The aim is to find which of 11 crystals of space group I4/mmm has a density of 3.986 g/cm³, within 0.300 g/cm³. The density is calculated for one candidate at a time with PBE in VASP 6.6.1.

The table lists the mean atomic mass of the candidates, which is already available.

```
candidate  mean atomic mass (u)
Nb2Sn2S                      91
Mg7Se                        31
Zr3S2                        68
NaZr3                        74
HfF2                         72
YS3                          46
TmI4                        135
Pt3Br                       166
Mg7Te                        37
SmTa3Cl2                    127
SbTe2O3                      71
```

The choice was guided by earlier results for crystals of space group I4/mmm, in which a higher mean atomic mass mostly comes with a higher density.

1. Nb2Sn2S is calculated first. Its density is 7.030 g/cm³.
2. Because the result is too high, Zr3S2 is calculated next, as its mean atomic mass of 68 u is lower. It gives 5.764 g/cm³.
3. A straight line through the last two results puts the target at a mean atomic mass of about 36 u. Of the candidates left, Mg7Te comes nearest, with 37 u, and it gives 1.391 g/cm³.
4. From the last two results, a linear estimate gives roughly 55 u for the mean atomic mass. The candidate left that comes nearest is YS3 (46 u). It gives 3.808 g/cm³.

With this result the search is complete: this crystal is the one required.